### Finding a set linear thermal expansion coefficient at 300 K among crystals that contain cadmium

This entry searches 11 crystals that contain cadmium for one with a linear thermal expansion coefficient at 300 K of 6.94 ×10⁻⁶/K, within 0.70 ×10⁻⁶/K. Candidates are calculated one by one with PBEsol in VASP 6.6.1. The formation energy of each candidate is known from earlier calculations. The table lists them.

| candidate | formation energy (eV/atom) |
|---|---|
| Ga2CdS4 (I-4) | −0.7015 |
| CdPb2SeS2 (P-3m1) | −0.5185 |
| CaCd (CsCl type) | −0.3612 |
| Zn2CdO3 (I-4m2) | −1.3092 |
| MgCd3Te4 (P-43m) | −0.4872 |
| CdHg3Te4 (P-43m) | −0.2005 |
| Mg2Cd (Cmcm) | −0.0903 |
| MgCd2Te2S (I-4m2) | −0.5767 |
| MgCdTe2 (Cm) | −0.5956 |
| CdHgO2 (R-3m) | −0.7338 |
| ZnCdTe2 (P-4m2) | −0.3788 |

Earlier results for crystals that contain cadmium show that a higher formation energy mostly goes with a larger linear thermal expansion coefficient at 300 K. This guides the choice. First candidate: MgCd3Te4, with 4.67 ×10⁻⁶/K. The result is below the target. ZnCdTe2 has a higher formation energy (−0.3788 eV/atom) and is tried next. It gives 6.97 ×10⁻⁶/K. That matches 6.94 ×10⁻⁶/K. Search done after two runs.